### Finding the biaxial strain in the (0001) plane that gives NbP (WC type) a chosen in-plane stress

Using PBEsol in GPAW 26.7.0, we search for the biaxial strain in the (0001) plane at which the in-plane stress of NbP (WC type) equals 3.1 GPa, give or take 0.4 GPa. Calculations are available only at -1.5, -0.75, +0.75 and +1.5 %, so the answer has to be one of these settings.

At -1.5 %, the starting point, the result is -4.5 GPa. The value so far is too low. Since more stretching needs more tensile stress, the next setting to try is -0.75 %, which gives -2.2 GPa.

Fitting a straight line to the last two runs puts the target at about +0.98 %. We take +0.75 %, as close as we can get, and find 2.1 GPa. Moving in the same direction again, to +1.5 %, gives 4.0 GPa. Neither +0.75 % nor +1.5 % gives a result within the tolerance, although 3.1 GPa lies between their results and the two are adjacent settings. The best we can report is +1.5 %, with 4.0 GPa. A linear estimate places the target near +1.14 %.